Search over thickness of a film with (110) faces for the band gap of ZnSe (zinc blende)

Target: band gap of 2.33 eV for ZnSe (zinc blende), within 0.01 eV. Setting to vary: thickness of a film with (110) faces. Calculations with r2SCAN in VASP. We can compute at 6, 8, 10 and 12 Å and at no other settings.

Initial setting 8 Å. Got 2.43 eV. Over the target. A second setting is needed, 6 Å. Result is 2.45 eV.

Direction was wrong. Other side, 12 Å, gives 2.25 eV. Results at 8 Å and 12 Å bracket the target. Tried 10 Å. Got 2.33 eV. This meets the target of 2.33 eV. Done after four runs.